Which of 16 crystals of four elements has a minimum direct gap of 4.30 eV, within 0.20 eV? We calculate the minimum direct gap with HSEsol in VASP 6.6.1, one candidate at a time. The structures used here come from an earlier relaxation with r2SCAN.

Here is the mean atomic mass of each candidate, known before the search begins.

| candidate | structure | mean atomic mass (u) |
|---|---|---|
| Sc3GaIn4N8 | P3m1 | 48 |
| AlGa3As3N | Pmm2 | 59 |
| ScNbSi2O8 | I-4m2 | 27 |
| ScAl2InN4 | P3m1 | 34 |
| Li2BiSbO4 | Pmma | 51 |
| ZrPtSn2Se8 | C2/m | 96 |
| KYZr2O6 | Amm2 | 41 |
| Al2SiGeO7 | Cm | 24 |
| ZrTiPb2O6 | Fm-3m | 65 |
| NaLaSn2O6 | P4/mmm | 50 |
| Ba2YTaO6 | Fm-3m | 64 |
| BaTaNO2 | P4/mmm | 73 |
| KYTi2O6 | Amm2 | 32 |
| Mg2TaAlO6 | Fm-3m | 35 |
| KHf2BiO6 | I-42m | 70 |
| Hf2TiGeO8 | Cm | 50 |

When choosing among crystals of four elements, it helps that a higher mean atomic mass has mostly gone with a smaller minimum direct gap in earlier results for such crystals. We let this guide the search.

Starting with NaLaSn2O6, we find a minimum direct gap of 3.89 eV. The value lies below the target, so we turn to Sc3GaIn4N8, whose mean atomic mass of 48 u is lower. It comes out at 1.77 eV. Here the rule of thumb did not hold, since Sc3GaIn4N8 moved the result away from the target. The mean atomic mass is only part of the picture, and the search continues. We are too low, which points to a crystal with a lower mean atomic mass. With 24 u, Al2SiGeO7 fits, and it gives 5.58 eV. From a straight line through the previous two results, the target should sit at a mean atomic mass near 32 u. The best match left is KYTi2O6, whose mean atomic mass is 32 u, and it gives 4.19 eV. This is the crystal that meets the target, found after four runs.